**Tuning the density of Al8Te4Se3S (P3m1) through the biaxial strain in the (0001) plane**

Using PBE+D3(BJ) in GPAW, we search for the biaxial strain in the (0001) plane that gives Al8Te4Se3S (P3m1) a density of 3.98 g/cm³, within 0.01 g/cm³. The choice is limited to -3.6, -2.4, -1.2 and 0 %, because runs were possible only at these settings.

The first run, at 0 %, gives 3.84 g/cm³. Up to this point the value was too low. It is known that stretching a crystal usually lowers its density, so the search moved to -2.4 % and obtained 3.98 g/cm³. This is within the tolerance, so the search ended after two runs.